At which share of Ru replaced by Co does AlRu (CsCl type) attain a bulk modulus of 200.4 GPa, to within 1.0 GPa? This was determined from PET-OMAD-S calculations performed with UPET 0.3.1. Calculations are available only at the following settings: 0, 25, 50, 75 and 100 %.

The search started at 50 % with a result of 192.2 GPa. As the result lies below the target and a single run does not indicate which way to proceed, we tried 25 %, which gives 200.3 GPa. At 25 %, the result of 200.3 GPa lies within the tolerance, and the search ends after two runs.